The target is a density of 6.3 g/cm³ with a tolerance of 0.1 g/cm³, among 9 crystals that contain boron. Calculations use LDA in CP2K, one candidate at a time.

The following table gives the mean atomic mass, already known, for each candidate.

```
candidate        mean atomic mass (u)
InBAsP (P3m1)                   57.88
ScAlB2N4 (Pm)                   18.70
AlB2P3 (P-6m2)                  23.59
AlBP2 (P3m1)                    24.93
Al2GaBP4 (Pmm2)                 32.30
InB5P2N4 (P3m1)                 23.90
AlBP2 (R3m)                     24.93
BSb (P4/nmm)                    66.28
Ga3B2P4N (R3m)                  36.87
```

Earlier results for crystals that contain boron show that those with a higher mean atomic mass mostly have a higher density. This guides the choice.

1. Al2GaBP4 is calculated first and gives 3.1 g/cm³.
2. This is too low, so the next candidate has a higher mean atomic mass: InBAsP, at 57.88 u. It gives 5.1 g/cm³.
3. The value is too low. Moving to a higher mean atomic mass, we take BSb, whose mean atomic mass is 66.28 u, and obtain 6.3 g/cm³.

This is the crystal the search was looking for. It took three runs.